This section records a search among 13 crystals that contain lanthanum for one with a formation energy of -1.95 eV/atom, within 0.09 eV/atom. Each candidate was calculated in turn with r2SCAN in the unnamed plane-wave code.

For each candidate, the volume per atom is already known from earlier calculations. I collect these values in the following table.

| candidate | structure | volume per atom (Å³) |
|---|---|---|
| LaInPt | P-62m | 23.995 |
| La2NiS4 | I4/mmm | 21.562 |
| LaAl2BiO6 | R32 | 10.841 |
| CaLaRu2O6 | Fm-3m | 12.111 |
| LaLuAl2O6 | P-3m1 | 12.375 |
| LaLuNb2S8 | I-4 | 23.578 |
| LaSe | rock salt | 28.472 |
| La2BeSb2Se | P-6m2 | 36.366 |
| LaGa2BiO6 | I-42m | 11.631 |
| La3Sb2S | P-3m1 | 31.878 |
| CaLa2MnO6 | R-3 | 13.012 |
| La7Ir3 | P6_3mc | 29.548 |
| SrLaAgTeO6 | F-43m | 14.228 |

Among crystals that contain lanthanum, earlier results show that those with a larger volume per atom mostly have a higher formation energy. I used this to guide the choice.

The first candidate is LaGa2BiO6, and its formation energy comes out as -2.27 eV/atom. The result lies below the target, so the next candidate was SrLaAgTeO6, with a larger volume per atom of 14.228 Å³. Its result is -1.98 eV/atom. This is the crystal sought, with a value that matches -1.95 eV/atom within the tolerance.